Goal: find which of 12 crystals that contain arsenic has a minimum direct gap of 1.82 eV, within 0.08 eV. The minimum direct gap is calculated for one candidate at a time with HSE06 in VASP 6.6.1. Structures were relaxed beforehand with PBE.

Each candidate is listed with its mean atomic mass, which is already known.

| candidate | structure | mean atomic mass (u) |
|---|---|---|
| Al6SbAs4P | R3 | 51.2 |
| Ga7As2P5 | R3m | 56.6 |
| AlBSbAs | R3m | 58.6 |
| Sr2Ge2As3Cl3 | Cm | 65.2 |
| Al3SbAsP | Imm2 | 51.4 |
| AlTlAsP | P3m1 | 84.3 |
| Al2SbAs | P-4m2 | 62.7 |
| Al2GaAs2P | Imm2 | 50.8 |
| NbAsO4 | Cmcm | 38.6 |
| AlIn4AsP4 | Imm2 | 68.5 |
| GaInSbAs | R3m | 95.3 |
| AlGaIn4As6 | C222 | 83.8 |

In crystals that contain arsenic, mean atomic mass is a useful guide, since earlier results mostly pair a higher mean atomic mass with a smaller minimum direct gap.

The search begins with Al6SbAs4P, whose minimum direct gap is 2.23 eV.

The value lies above the target. A higher mean atomic mass is called for, and AlBSbAs, at 58.6 u, gives 1.81 eV.

Close enough to 1.82 eV, so this crystal is the one looked for.